**Setting the maximum zone-centre phonon frequency without LO shift of AlIn3P4 (R3m) by biaxial strain in the (0001) plane**

The aim here is to find the biaxial strain in the (0001) plane at which AlIn3P4 (R3m) has a maximum zone-centre phonon frequency without LO shift of 436 cm⁻¹, give or take 1 cm⁻¹. Each run uses PBEsol in VASP. Runs can be done only at -2, -1, 0, +1 and +2 %, and at no other settings.

At 0 %, the first result is 429 cm⁻¹.
The value is too low so far. One run is not enough to tell which direction helps, so we try −1 % next, which gives 432 cm⁻¹.
A linear estimate from the last two runs points to about −2.3 %. The closest setting we can use is −2 %, and it gives 436 cm⁻¹.
This is close enough to 436 cm⁻¹, and the search ends.